**Searching crystals with the rock-salt structure that contain fluorine for a target band gap**

The task: find one of 8 crystals with the rock-salt structure that contain fluorine whose band gap is 9.114 eV, within 0.200 eV. We calculate candidates one by one with LDA (VWN) in FLEUR MaX-R8.1. Before these calculations we relax all structures with PBEsol.

The mean atomic mass needs no new calculation. The table shows it for each candidate.

| candidate | mean atomic mass (u) |
|---|---|
| AgF | 63.4 |
| KF | 29.0 |
| NaF | 21.0 |
| LiF | 13.0 |
| AuF | 108.0 |
| CsF | 76.0 |
| CuF | 41.3 |
| RbF | 52.2 |

The choice follows a trend from earlier results for crystals with the rock-salt structure that contain fluorine: a higher mean atomic mass mostly comes with a smaller band gap.

1. The first candidate is NaF. Its band gap comes out as 5.988 eV.
2. The value falls short. We choose LiF, whose mean atomic mass of 13.0 u is lower. The calculation yields 8.990 eV.

So this crystal is the one we want. The search ends.